## Looking through crystals with the rock-salt structure for the Young's modulus we are after

The search runs over 14 crystals with the rock-salt structure. The target Young's modulus is 118.5 GPa, within 7.0 GPa. One candidate at a time gets a MACE-MPA-0 calculation in MACE 0.3.16.

We start from what earlier calculations give us. That is the volume per atom of every candidate, listed below.

\begin{tabular}{lr}
\hline
candidate & volume per atom (Å³) \\
\hline
LaO & 16.58 \\
ScAs & 20.70 \\
InN & 12.93 \\
BAs & 12.69 \\
LaBi & 37.18 \\
NiS & 13.31 \\
InSe & 26.48 \\
ScSe & 20.34 \\
GeS & 20.31 \\
LaTe & 34.10 \\
GaAs & 18.95 \\
ThS & 23.44 \\
InS & 22.57 \\
InTe & 31.20 \\
\hline
\end{tabular}

Among crystals with the rock-salt structure, earlier results link the two properties. A larger volume per atom mostly comes with a lower Young's modulus. That guides the next choice.

First up is NiS, which gives 142.0 GPa.

The result is too high, so the next volume per atom should be larger. LaO has 16.58 Å³. It gives 171.0 GPa.

That is a step back. LaO moved away from the target, against the trend. So the volume per atom alone does not decide it. Since the value exceeds the target, the next candidate should have a larger volume per atom. The calculation for ThS, whose volume per atom is 23.44 Å³, gives 118.5 GPa.

This is close enough to 118.5 GPa. So this crystal is the one we wanted.